Finding the strain along [001] under uniaxial stress that gives Mn2ZnNi4Ge (C2/m) a set volume per atom

Using MACE-MPA-0 in MACE 0.3.16, we searched for the strain along [001] under uniaxial stress giving a volume per atom of 12.219 Å³ for Mn2ZnNi4Ge (C2/m), to within 0.008 Å³. Runs were possible only at -2.4, -1.2, 0, +1.2 and +2.4 %.

A first run at 0 % gave 12.135 Å³.

The value was too low. Since stretching a crystal usually gives it more volume, the next run used +1.2 %, which gave 12.175 Å³.

From a straight line through the last two points, the target lay at about +2.5 %. The run at +2.4 %, the nearest setting, gave 12.214 Å³.

That result lay close enough to the target of 12.219 Å³, so no further runs were made.